I want the band gap of Ba3ZrTi2O9 (Amm2) to come to 2.583 eV, within 0.010 eV, and I search for the strain along [100] under uniaxial stress that achieves this with PBE calculations in Quantum ESPRESSO. Runs are available at -3, -2, -1 and 0 % and at no other setting.

My first run, at 0 %, gives 2.335 eV. Too low on the first run, at a setting that cannot be pushed further: so the remaining candidates all lie on one side. The next run uses -1 % and gives 2.411 eV. I fit a straight line to the last two runs and read off about -3.3 %. The run at -3 %, the nearest available setting, gives 2.580 eV. This is within the tolerance of the target, so I stop here after three runs.